### Choosing the pressure that gives NaS (P6_3/mmc) a wanted effective electron mass

We want the pressure at which NaS (P6_3/mmc) has an effective electron mass of 0.482 mₑ, give or take 0.006 mₑ. To find it we run PBE calculations with Quantum ESPRESSO 7.5. We're limited here, because the only settings available for a run are 0, 2, 4 and 6 GPa.

Our opening run at 6 GPa yields 0.561 mₑ. The first run lay at the limit of the available settings, and its value is too high. Of the settings left, 2 GPa is taken next. The result is 0.498 mₑ. The step was in the right direction but too small. At 0 GPa, further on, we get 0.469 mₑ. No available setting reaches the target. Between 0 GPa and 2 GPa, which are neighbours, the results straddle 0.482 mₑ without either landing within the tolerance. The closer result belongs to 0 GPa, at 0.469 mₑ, and if we draw a straight line between the two points, the target falls at about 0.9 GPa.